There are 9 crystals that contain cobalt to choose from. We look for one with a formation energy of -2.068 eV/atom, within 0.040 eV/atom. The formation energy is calculated with PBE+U in VASP 6.6.1, one candidate at a time.

The following table gives the known mean atomic mass of every candidate.

```
candidate,mean atomic mass (u)
K2CoSiO4 (Pc),28.65
CoSbO3 (Pnma),45.74
CaYCo4O7 (C2),36.67
LiMnCoF6 (P321),26.09
CoSeO4F (C2/c),31.56
VCoBiO6 (P4_2nm),46.09
Gd8CoHg3 (P6_3mc),159.89
GaCdCoO4 (Pnma),43.58
MnCo3Ge2O8 (Imma),36.07
```

Among crystals that contain cobalt, a higher mean atomic mass mostly goes with a higher formation energy. This is known from earlier results. It guides the choice of candidates.

We start with LiMnCoF6. The result is -2.728 eV/atom.

Too low. We move to a higher mean atomic mass and choose VCoBiO6 (46.09 u). The result is -1.654 eV/atom.

A linear estimate from the last two results points to a mean atomic mass near 38.38 u. The closest remaining candidate is CaYCo4O7 (36.67 u). The result is -2.079 eV/atom.

The tolerance is met. We have found the crystal we were looking for.